The question here is which strain along [11-20] under uniaxial stress brings the band gap of ZnSiO3 (R32) to 2.97 eV, within 0.01 eV. I ran PBE in CP2K 2026.2 to find it. I used structures relaxed with PBEsol as input for these calculations. The available runs cover 0, +1.5, +3 and +4.5 % and nothing in between.

My first calculation is at 0 %. It gives 3.22 eV.
My first run used a setting at one end of the available range, and the value came out too high. That left only the settings on one side. I ran +1.5 % next, and it gave 3.13 eV.
Drawing a straight line through the last two results puts the target at about +4.2 %. At +4.5 %, the nearest setting I can use, the result is 2.97 eV.
That is within the tolerance, so I ended the search here after three runs.